This section searches 12 crystals of space group Pmmm for a crystal with a Fermi velocity of 3.31 ×10⁵ m/s, allowing a deviation of 0.20 ×10⁵ m/s. Calculations with PBE in GPAW 26.7.0 are carried out for one candidate after another. The table below lists the volume per atom of each candidate, taken from earlier calculations.

| candidate | volume per atom (Å³) |
|---|---|
| MnCoNiPd | 12.70 |
| Fe2CoCu | 11.69 |
| Ni3Cu | 11.14 |
| TiAlCoNi | 12.63 |
| CaCuSO | 16.83 |
| TiAl2Mo | 15.67 |
| CuPt3 | 14.88 |
| TaW2Mo | 16.46 |
| MnNi3 | 11.47 |
| MnCoPd2 | 14.11 |
| TiTaW2 | 16.59 |
| TiAlCoCu | 13.17 |

In earlier results for crystals of space group Pmmm, those with a larger volume per atom mostly had a higher Fermi velocity. The search relies on this trend when choosing candidates.

1. For the first candidate, Fe2CoCu, the calculated Fermi velocity is 2.96 ×10⁵ m/s.
2. The value falls short of the target. The next choice is TiAlCoNi, which has a larger volume per atom of 12.63 Å³, and the calculation gives 3.12 ×10⁵ m/s.

That result is within the tolerance, so this is the crystal that was sought.